The aim was to find the pressure at which Ta2O5 (C2/c) attained a static permittivity of 30.81 within 0.09. Calculations were performed with PBEsol in the unnamed plane-wave code. Only the settings 0, 3, 6 and 9 GPa were available for the calculations.

A first calculation was performed at 0 GPa and yielded 32.49.
With the first result too high at an end of the available range, all remaining candidates lay on a single side. 3 GPa was tried next and gave 31.84.
A linear estimate based on the last two runs gave about 7.8 GPa, and the next calculation was made at the nearest setting, 9 GPa. It gave 30.79.
This value fell within the tolerance, so the search was concluded after three runs.